# Data on YScInN3 (I4mm): volume per atom versus biaxial strain in the (100) plane

At which biaxial strain in the (100) plane does the volume per atom of YScInN3 (I4mm) come to 12.850 Å³, within 0.030 Å³? The question was answered with MACE-MPA-0 calculations carried out in MACE. Runs are available at -3, -2, -1 and 0 % and at no other settings, which means the setting in question can only be one of these.

At 0 %, the first value obtained is 13.234 Å³. It is known that stretching a crystal usually gives it more volume. With the current value too high, this pointed the search toward -1 %, and the run there gave 13.040 Å³. A straight line through the last two runs reaches the target at about -2.0 %, so the nearest available setting, -2 %, is taken next and gives 12.852 Å³. That is close enough to 12.850 Å³ to fall within the tolerance, and no further runs were needed.